Tuning the in-plane stress of AlAgO2 (P6_3/mmc) by biaxial strain in the (11-20) plane

For AlAgO2 (P6_3/mmc), the biaxial strain in the (11-20) plane is varied until the in-plane stress is 2.7 GPa within 0.7 GPa. All runs use r2SCAN in the unnamed plane-wave code. The settings open to calculation are -1.5, -0.75, +0.75 and +1.5 %, and no others.

At −0.75 % the result is −3.4 GPa. The current value is too low. It is known that more stretching needs more tensile stress. The next setting is therefore +0.75 %, giving 3.2 GPa. This meets the target within the tolerance. The search ends after two runs.